The task is to find the biaxial strain in the (11-20) plane that brings the volume per atom of La3ScO6 (R-3) to 16.704 Å³, within 0.020 Å³. Each run is a calculation with PBE in Quantum ESPRESSO. Calculations are available only at the following settings: -1.5, -1, -0.5 and 0 %.

The first setting is 0 %. It gives 16.739 Å³.
The current value is too high. We recall that stretching a crystal usually gives it more volume. This points to -1 % as the next setting, and the calculation gives 16.559 Å³.
The results at -1 % and 0 % bracket the target. We choose -0.5 %, which lies between them. The value is 16.649 Å³.
Neither -0.5 % nor 0 % gives a result within the tolerance, although the target of 16.704 Å³ lies between them. No other setting lies in between. The closest result is 16.739 Å³, from 0 %. A straight line between the two points meets the target near -0.19 %.